**Finding the share of Cl replaced by Br that gives Mg4AsCl5 (P-62m) the wanted formation energy**

The goal is a formation energy of -1.39 eV/atom, within 0.01 eV/atom, for Mg4AsCl5 (P-62m). The setting to adjust is the share of Cl replaced by Br, and each run uses PET-OMAD-S+D3(BJ) in UPET 0.3.1. The settings that can be run are 0, 60, 80 and 100 %, and nothing in between.

Starting at 0 %, the result is -1.50 eV/atom.

Since the starting setting was an extreme one and its result came out too low, the search can only move in one direction. Trying 60 % gives -1.40 eV/atom. With this, the result is within the tolerance and we stop after two runs.